Identifying a crystal with the required defect formation energy from among zinc vacancies

This memo sets out a search among 11 zinc vacancies for a defect formation energy of 2.6 eV within 0.2 eV, calculating one candidate at a time with PBE in the unnamed code.

The table below lists the outward shift of the neighbours of every candidate, as obtained in earlier calculations.

```
candidate   crystal structure                                                               defect  mean outward shift of neighbours (Å)
CaZnPI                    R3m                                         Zn vacancy, cell of 27 atoms                                   0.1
ZnF2                 P4_2/mnm                                         Zn vacancy, cell of 23 atoms                                   0.2
MgZn2S3                   R3m                           Zn vacancy (site 2 of 4), cell of 35 atoms                                   0.1
ZnCdO2                   Pmm2  Zn vacancy, +1% biaxial strain in the (100) plane, cell of 31 atoms                                   0.4
ZnPb                CsCl type                                         Zn vacancy, cell of 31 atoms                                   0.0
ZnTe              zinc blende                                         Zn vacancy, cell of 31 atoms                                  -0.2
Zn3Ag3Ge2                Pmm2                           Zn vacancy (site 2 of 2), cell of 31 atoms                                  -0.1
Mg4Zn3O7                 C2/m                           Zn vacancy (site 2 of 2), cell of 55 atoms                                   0.1
Mg2ZnHgO4                Amm2                                         Zn vacancy, cell of 31 atoms                                   0.6
La2ZnNiSb4              P-4m2                                         Zn vacancy, cell of 31 atoms                                  -0.2
ZnIn2Se4                  I-4  Zn vacancy, −1% biaxial strain in the (001) plane, cell of 34 atoms                                  -0.1
```

Past results for zinc vacancies suggest that a larger outward shift of the neighbours mostly means a higher defect formation energy, and this is used to guide the search.

1. Starting with the Zn vacancy in Mg2ZnHgO4, the defect formation energy comes out at 5.2 eV.
2. Since the value is too high, the search moves to a smaller outward shift of the neighbours and takes the Zn vacancy in ZnCdO2 (0.4 Å), which yields 5.3 eV.
3. The result for the Zn vacancy in ZnCdO2 does not follow the trend with outward shift of the neighbours, so the outward shift of the neighbours is clearly not all that counts. Since the value is too high, the search moves to a smaller outward shift of the neighbours and takes the Zn vacancy in CaZnPI (0.1 Å), which yields 2.7 eV.

This crystal meets the requirement, and no further candidates need checking.